Finding the share of Si replaced by Ge that gives Si3Sn (Fmm2) a target longitudinal speed of sound

We ask at which share of Si replaced by Ge the longitudinal speed of sound of Si3Sn (Fmm2) reaches 4.42 km/s, within 0.08 km/s, and answer with PET-OMAD-S calculations in UPET. Runs are available at 0, 33.3, 66.7 and 100 % and at no other setting.

Our first run uses 33.3 % and returns 4.92 km/s. Too high so far. Lacking a direction from a single run, we calculate at 0 % and obtain 5.54 km/s. The linear estimate from the last two runs points to about 60 %, so we run at 66.7 %, the closest available setting. It yields 4.38 km/s. The value is close enough to the target, so the search concludes after three runs.

The next table gives each run from the description above in its original order.

| share replaced (%) | longitudinal speed of sound (km/s) |
|---|---|
| 33.3 | 4.92 |
| 0 | 5.54 |
| 66.7 | 4.38 |